**Finding the share of Al replaced by Cd at which Al2Ni (CdI2 type) reaches the wanted distance to the site's neighbours**

We look for the share of Al replaced by Cd at which Al2Ni (CdI2 type) has a distance to the site's neighbours of 2.675 Å, within 0.010 Å. All runs use MACE-MPA-0 in MACE. The available settings are limited to 0, 5.56, 12.5 and 25 %.

Starting at 25 % gives 2.717 Å. Since the first run, at an extreme setting, came out too high, settings on only one side are left. Next: 5.56 %, giving 2.616 Å. A linear estimate from the last two runs puts the target near 16.9 %. We run at 12.5 %, the closest available setting, and get 2.647 Å. No setting meets the target. 12.5 % and 25 % are neighbours and bracket 2.675 Å, yet both miss the tolerance. Closest: 12.5 %, at 2.647 Å. Linear interpolation places the target near 17.5 %.